Using PET-OMat-S+D3(BJ) in UPET 0.3.1, I searched for the pressure at which the calculated volume per atom of GaInP2 (R3m) equals 21.841 Å³ to within 0.080 Å³. Calculations can be carried out only at the following settings: 0, 1.5, 3 and 4.5 GPa.

My first run used 3 GPa and gave a value of 21.981 Å³. Given that pressure lowers the volume per atom, and that the value so far was too high, the appropriate next setting was 4.5 GPa. At this setting I found 21.605 Å³. For the adjacent settings 3 GPa and 4.5 GPa, the results enclose 21.841 Å³ but remain outside the tolerance. I found the closest agreement for 3 GPa, with 21.981 Å³. Linear interpolation between 3 GPa and 4.5 GPa suggests that the target corresponds to about 3.6 GPa.